**Screening point defects in crystals that contain tellurium for a chosen change in volume per atom**

Our task is to find, among 8 point defects in crystals that contain tellurium, a crystal whose change in volume per atom equals 2.1 % within 0.1 %. Calculations with optPBE-vdW in VASP are carried out for one candidate at a time. The distance to the site's neighbours of each candidate is known from earlier calculations and is listed in the following table.

```
candidate,crystal structure,defect,mean distance to neighbours (Å)
Hf5Te4,I4/m,"I-doped, cell of 27 atoms",3.0172
Bi3Te2S,P-3m1,"Se-doped, cell of 48 atoms",2.9402
CuAgHgGeTe4,I-4,"Sb-doped, cell of 32 atoms",2.9032
In3Te4,R-3m,"Ga-doped, cell of 28 atoms",3.0341
Sn2Sb2Te4S,P-3m1,"Se-doped, cell of 36 atoms",3.1088
HfCu2Te3,C2/m,"Zn-doped, cell of 24 atoms",2.8786
Ga3CuAs2Te2,P-4m2,"Bi-doped, cell of 32 atoms",2.7161
WMo2Te4Se2,P-6m2,"V-doped, cell of 36 atoms",2.5590
```

The choice is guided by a tendency seen in earlier results for point defects in crystals that contain tellurium: a larger distance to the site's neighbours mostly goes with a smaller change in volume per atom.

Starting with Sb-doped CuAgHgGeTe4, we obtain 1.8 %. The value lies below the target, which points to a crystal with a smaller distance to the site's neighbours. For Zn-doped HfCu2Te3, with 2.8786 Å, the result is 0.8 %. For Zn-doped HfCu2Te3, the value moved away from the target rather than toward it. The distance to the site's neighbours is therefore not the only factor, and the search goes on. As the result is too low, we proceed to Bi-doped Ga3CuAs2Te2, whose distance to the site's neighbours of 2.7161 Å is smaller. The calculation gives 2.1 %. This crystal is therefore the one sought, and the search ends here.